Here the target is a density of 3.27 g/cm³ for Si3Sn (Fmm2), within 0.01 g/cm³, and the quantity we vary is the biaxial strain in the (010) plane. Calculations are done with GFN1-xTB in tblite. Keep in mind that calculations are available only at -1.5, -0.75, 0, +0.75 and +1.5 %, so the answer has to be one of these settings.

We start at 0 % and obtain 3.31 g/cm³. So far the result is too high. Recall that stretching a crystal usually lowers its density. Following that, we try +0.75 % next and obtain 3.29 g/cm³. A linear estimate from the last two points puts the target near +1.50 %. We take the closest setting, +1.5 %, and obtain 3.27 g/cm³. That is close enough to the target of 3.27 g/cm³, and the search ends after three runs.